I search 11 crystals that contain aluminium for a band gap of 3.596 eV, within 0.300 eV, calculating each candidate in turn with GLLB-SC in GPAW. The crystal structures used here had been relaxed beforehand with r2SCAN.

The table below lists the mean atomic mass of each candidate, which is already known.

| candidate | structure | mean atomic mass (u) |
|---|---|---|
| Al3GaSb4 | P-43m | 79.71 |
| BaAlBO3F2 | P-62c | 32.64 |
| AlGa2P3 | Cm | 43.23 |
| Al5GaSb6 | Cm | 77.93 |
| Al4AsP3 | Cm | 34.47 |
| AlAsO4 | I-4 | 27.65 |
| ZnAlInO4 | Imma | 38.74 |
| AlP | P4_2/mnm | 28.98 |
| GaAlP2 | P-4m2 | 39.66 |
| GaAl3N4 | P-43m | 25.84 |
| Al2AsP | Pmn2_1 | 39.96 |

In earlier results for crystals that contain aluminium, the band gap mostly went down when the mean atomic mass went up. This guides the search.

The first candidate is BaAlBO3F2, with a band gap of 10.626 eV. That is too high, so I take a crystal with a higher mean atomic mass next: Al5GaSb6, whose mean atomic mass is 77.93 u. It gives 1.488 eV. That is too low, so I take a crystal with a lower mean atomic mass next: AlGa2P3, whose mean atomic mass is 43.23 u. It gives 2.460 eV. Since this falls short, the next candidate should have a lower mean atomic mass. I choose Al4AsP3, at 34.47 u, and get 2.574 eV. No untried candidate has a mean atomic mass in the window from 32.64 u to 34.47 u, which is where the results and the search rule point. I therefore end the search after four runs. The nearest value came from Al4AsP3: 2.574 eV.